For In4Sb3P (Pmm2), we search for the strain along [001] under uniaxial stress that gives a mean nearest-neighbour distance of 2.7330 Å, with a tolerance of 0.0005 Å. The calculations use MACE-MPA-0 in MACE 0.3.16. The settings we are able to run are 0, +1.2, +2.4 and +3.6 %, and no others.

Starting at 0 %, we obtain 2.7232 Å. We know that stretching a crystal usually moves its atoms apart. With the current value too low, that points towards +1.2 %, and the run there gives 2.7261 Å.

A linear estimate from the last two runs points to about +4.1 %. We take +3.6 %, the closest available setting, and get 2.7329 Å. This is within the tolerance of the target, so the search stops here.